### Screening of crystals that contain sodium for a target band gap

Among 10 crystals that contain sodium, a crystal with a band gap of 0.7 eV within 0.1 eV is sought. The band gap is calculated for one candidate at a time, with vdW-DF2 in SIESTA 5.4.2.

Values of volume per atom from earlier calculations are available for all candidates. They are given below.

\begin{tabular}{lrr}
\hline
candidate & structure & volume per atom (Å³) \\
\hline
NaCl & rock salt & 23.121 \\
K5NaTe3 & P-62m & 43.805 \\
NaH2IO2 & Cmcm & 14.941 \\
NaHg2 & P6/mmm & 26.523 \\
K5NaS3 & P-62m & 33.311 \\
NaIO2F2 & Cmcm & 16.198 \\
K5NaSe3 & P-62m & 36.920 \\
NaICl2O2 & Cmcm & 21.989 \\
NaNbO3 & R3c & 12.826 \\
NaCNO & R3m & 14.347 \\
\hline
\end{tabular}

A trend is known from earlier results for crystals that contain sodium: a larger volume per atom mostly goes with a smaller band gap. It is applied here to guide the choice.

A value of 0.9 eV is calculated for the first candidate, K5NaSe3. With the result too high, K5NaTe3 is calculated next, as its volume per atom of 43.805 Å³ is larger. The value obtained is 0.8 eV. This is the crystal that was looked for. The search is concluded after two runs.